## Tuning the phonon-limited electron mobility at 300 K in the strained plane of ZnBeS2 (P3m1) by biaxial strain in the (0001) plane

Target: a phonon-limited electron mobility at 300 K in the strained plane of 88.42 cm²/(V s) for ZnBeS2 (P3m1), within 1.00 cm²/(V s). The setting varied is biaxial strain in the (0001) plane, and the phonon-limited electron mobility at 300 K in the strained plane is calculated with PBEsol using Quantum ESPRESSO. For the mobility, the bands were fitted to HSE06 in VASP, and the electron–phonon couplings come from a GGA in Quantum ESPRESSO. Runs are available only at -3, -1.5, 0, +1.5 and +3 %.

The first run, at 0 %, gives 82.73 cm²/(V s).

That is too low, and one run does not show which way to go. A second run at -1.5 % gives 88.63 cm²/(V s).

With 88.63 cm²/(V s) at -1.5 %, the target is reached in two runs.

For reference, interpolation gives about -1.45 % as the setting for exactly 88.42 cm²/(V s).